Task: find the biaxial strain in the (111) plane that brings the density of LuH2 (fluorite) to 9.19 g/cm³ (tolerance 0.01 g/cm³). Method: CHGNet 0.3.0, program: the chgnet package. Admissible settings: -1, -0.5, 0, +0.5 and +1 %. No intermediate values can be computed.

The search begins at 0 %, where the value is 9.25 g/cm³. The value so far is too high. Since stretching a crystal usually lowers its density, the next run uses +1 %. It gives 9.19 g/cm³. The result lies within the tolerance, and the search stops here, after two runs.